Which of 16 point defects in crystals that contain aluminium has a substitution energy of 2.80 eV, within 0.20 eV? The substitution energy is calculated with PBE in VASP 6.6.1, one candidate at a time.

Previous calculations provide the distance to the site's neighbours for all candidates:

| candidate | crystal structure | defect | mean distance to neighbours (Å) |
|---|---|---|---|
| Al2GaN3 | Cm | Ge-doped, cell of 36 atoms | 1.986 |
| AlInS3 | R3c | Cd-doped, cell of 30 atoms | 2.690 |
| TiTaAl4 | Imma | Si-doped, cell of 24 atoms | 2.798 |
| AlGaPN | Pmm2 | Sn-doped, cell of 32 atoms | 2.334 |
| CaAl2 | cubic Laves | Pb-doped, cell of 24 atoms | 2.998 |
| AlAuO2 | P6_3/mmc | Cd-doped, cell of 32 atoms | 2.189 |
| Al5InN6 | P31m | Zn-doped, cell of 36 atoms | 2.063 |
| AlBi3O6 | R3 | Pb-doped, cell of 30 atoms | 2.658 |
| TaAlSiC | R3m | Ge-doped, cell of 28 atoms | 2.931 |
| AlInCdO4 | R3m | Ge-doped, cell of 28 atoms | 1.905 |
| Al3Ag | C2/m | Pb-doped, cell of 36 atoms | 3.035 |
| ScAlN2 | R-3m | Zn-doped, cell of 32 atoms | 2.197 |
| AlGaSbAs | R3m | Se-doped, +2% biaxial strain in the (0001) plane, cell of 28 atoms | 2.674 |
| Al3InO6 | R3 | Si-doped, cell of 40 atoms | 1.830 |
| AlIn5Sb4As2 | P3m1 | S-doped, cell of 48 atoms | 2.740 |
| Al2GaP3 | Cm | Sn-doped, cell of 24 atoms | 2.570 |

Previous results for point defects in crystals that contain aluminium suggest a link: a larger distance to the site's neighbours mostly comes with a lower substitution energy. The choice of candidates follows this.

Sn-doped AlGaPN is calculated first. The result is 1.21 eV. Since the value is too low, Ge-doped Al2GaN3 is chosen next for its smaller distance to the site's neighbours, 1.986 Å. It gives 2.74 eV. That matches the target of 2.80 eV, so this is the crystal sought. The search stops here.